We search 12 crystals of space group R32 for a formation energy of -1.3239 eV/atom, within 0.1000 eV/atom, calculating one candidate at a time with PBE in GPAW 26.7.0. The table below gives the known mean atomic mass of every candidate.

| candidate | mean atomic mass (u) |
|---|---|
| Mn2FeTe3 | 91 |
| TiCrO3 | 30 |
| AlInSe3 | 76 |
| Al7Te10 | 86 |
| CaRu2SnO6 | 46 |
| CaHfAl2O6 | 37 |
| LaCr2BO6 | 35 |
| ScAlO3 | 24 |
| AlGaSe3 | 67 |
| NbRu11 | 100 |
| Ba3SiGe2Sn3 | 105 |
| CaTiRu2O6 | 39 |

Previous work on crystals of space group R32 shows that their mean atomic masses and formation energies mostly increase together, which guides the selection. The calculation for AlInSe3, the first candidate, gives -0.6076 eV/atom. The result is above the target. We turn to AlGaSe3, whose mean atomic mass is lower at 67 u, and obtain -0.5929 eV/atom. The result for AlGaSe3 moved away from the target, against the rule of thumb. So the mean atomic mass is not all that counts, and the search continues. To lower the result, we choose CaTiRu2O6, whose mean atomic mass of 39 u is lower. The calculation gives -1.6908 eV/atom. A straight line through the last two results puts the target at a mean atomic mass of about 48 u. Of the remaining candidates, CaRu2SnO6 comes nearest, with 46 u, and it gives -1.3534 eV/atom. With a value this close to the target of -1.3239 eV/atom, this crystal is the answer, found after four runs.